Searching gallium-doped crystals for a given substitution energy

Among 12 gallium-doped crystals, I looked for one with a substitution energy of 1.9 eV to within 0.2 eV, running HSE06 in the unnamed code on one candidate after the other. Earlier calculations give the distance to the site's neighbours for every candidate, listed below.

```
candidate	crystal structure	defect	mean distance to neighbours (Å)
Ti2InN	P6_3/mmc	Ga-doped, cell of 32 atoms	2.9744
CN	Pnnm	Ga-doped, cell of 64 atoms	1.7780
YB4	P4/mbm	Ga-doped, cell of 40 atoms	1.9653
Ru2B3	P6_3/mmc	Ga-doped, cell of 40 atoms	2.3212
CuSn2Sb3	Cc	Ga-doped, cell of 36 atoms	2.6882
Sc6TeO12	R-3	Ga-doped, cell of 38 atoms	2.0780
Mg2SiO4	P-3m1	Ga-doped, cell of 42 atoms	1.8411
Cu2GeSe2S	Imm2	Ga-doped, cell of 30 atoms	2.3899
CoSi2	fluorite	Ga-doped, cell of 24 atoms	2.4907
La2MgZn3Al4	P-4m2	Ga-doped, cell of 30 atoms	2.6107
ZnCN2	I-42d	Ga-doped, cell of 48 atoms	2.1048
FeSi	CsCl type	Ga-doped, cell of 32 atoms	2.3960
```

Earlier results for gallium-doped crystals show that those with a larger distance to the site's neighbours mostly have a lower substitution energy. That guides the choice of the next candidate. I started with Ga-doped Sc6TeO12 and got a substitution energy of 5.1 eV. Too high. The next candidate is Ga-doped CoSi2, whose distance to the site's neighbours is larger at 2.4907 Å, and it gives 1.9 eV. That matches the target within the tolerance, so the search stops with this crystal.